**Co2Ni2WSi7 (R3m): the biaxial strain in the (0001) plane that gives a chosen in-plane stress**

Goal: the biaxial strain in the (0001) plane at which the in-plane stress of Co2Ni2WSi7 (R3m) reaches 1.80 GPa, within 0.30 GPa. Calculations use PBEsol in VASP 6.6.1. The available settings are -1, -0.5, +0.5 and +1 %. No others can be run.

The search starts at +1 %, which gives 3.13 GPa. The result is too high. From physics, more stretching needs more tensile stress. That points to +0.5 % as the next setting. +0.5 % gives 1.63 GPa. This is within the tolerance. The search ends here.